## Search over pressure for a chosen lattice parameter a of ZnCuH3 (cubic perovskite)

This section looks for the pressure that gives ZnCuH3 (cubic perovskite) a lattice parameter a of 3.404 Å, within 0.010 Å. All runs use PBE in GPAW 26.7.0. Calculations are available only at 0, 3, 6 and 12 GPa.

Run 1 is at 6 GPa and gives 3.440 Å.
A result that is too high calls for a change of setting. The change is chosen because pressure usually shortens the lattice parameters. 12 GPa is taken next. It yields 3.376 Å.
Between 6 GPa and 12 GPa there is no further setting. Their results enclose the target of 3.404 Å. Neither lies within the tolerance. 12 GPa is closest, with 3.376 Å. The target would be reached at about 9.4 GPa on a straight line.